Aim of this experiment: find, among 12 crystals of three elements, one with a volume per atom of 24.204 Å³ (tolerance 0.700 Å³). Method: PBE+D3(BJ) in SIESTA, one candidate after the other.

The table below lists the mean atomic mass of each candidate, which is already known.

```json
[
  {"candidate": "MgSiN2", "structure": "R3m", "mean atomic mass (u)": 20.1},
  {"candidate": "Zn3CdSe4", "structure": "P-43m", "mean atomic mass (u)": 78.1},
  {"candidate": "Zn3CdO4", "structure": "Cm", "mean atomic mass (u)": 46.6},
  {"candidate": "Al4SbAs3", "structure": "P-43m", "mean atomic mass (u)": 56.8},
  {"candidate": "Zn3HgS4", "structure": "P-4m2", "mean atomic mass (u)": 65.6},
  {"candidate": "RbAlO2", "structure": "Pna2_1", "mean atomic mass (u)": 36.1},
  {"candidate": "ZnCO3", "structure": "R-3c", "mean atomic mass (u)": 25.1},
  {"candidate": "Al2SbAs", "structure": "P-4m2", "mean atomic mass (u)": 62.7},
  {"candidate": "In4Se3S", "structure": "P-6m2", "mean atomic mass (u)": 91.0},
  {"candidate": "AlIn7As8", "structure": "P-42m", "mean atomic mass (u)": 89.4},
  {"candidate": "AlGaO3", "structure": "Cm", "mean atomic mass (u)": 28.9},
  {"candidate": "BaLi4N2", "structure": "I4_1/amd", "mean atomic mass (u)": 27.6}
]
```

Earlier results for crystals of three elements show that those with a higher mean atomic mass mostly have a larger volume per atom. This guides the choice of the next candidate.

We begin with Zn3HgS4. Result: 21.338 Å³. Since we are below the target, we move to a higher mean atomic mass. AlIn7As8, at 89.4 u, gives 28.192 Å³. Linear estimate from the last two points: a mean atomic mass of about 75.6 u. The closest remaining candidate is Zn3CdSe4, at 78.1 u, and it yields 23.963 Å³. The search is complete: this is the crystal we were after, found after three runs.